## CsKTeCl6 (F-43m): adjusting biaxial strain in the (111) plane to reach a required density

In this example, runs with PET-MAD-S 1.6 in UPET are made at different settings of biaxial strain in the (111) plane until the density of CsKTeCl6 (F-43m) lies within 0.009 g/cm³ of 2.936 g/cm³. Calculations are available only at the following settings: 0, +1.5, +3 and +4.5 %.

Starting at 0 %, the calculation gives 3.058 g/cm³. The current value is too high, and stretching a crystal usually lowers its density. Accordingly, +3 % is chosen next. It gives 2.934 g/cm³. This meets the target of 2.936 g/cm³ within the tolerance. The search is complete.